**Search over pressure for the target volume per atom of CS2 (rutile)**

Target: a volume per atom of 22.536 Å³ for CS2 (rutile), tolerance 0.200 Å³. Variable: pressure. Calculations: r2SCAN+rVV10 in VASP. Only the settings 0, 0.5, 1, 1.5 and 2 GPa can be run.

Starting at 2 GPa, the calculation gives 21.930 Å³. Value so far: too low. Known behaviour: pressure lowers the volume per atom. Next setting: 1.5 GPa, result 22.596 Å³. This satisfies the tolerance, so no further runs are needed. Total: two runs. For reference, interpolating between runs gives about 1.545 GPa for exactly 22.536 Å³.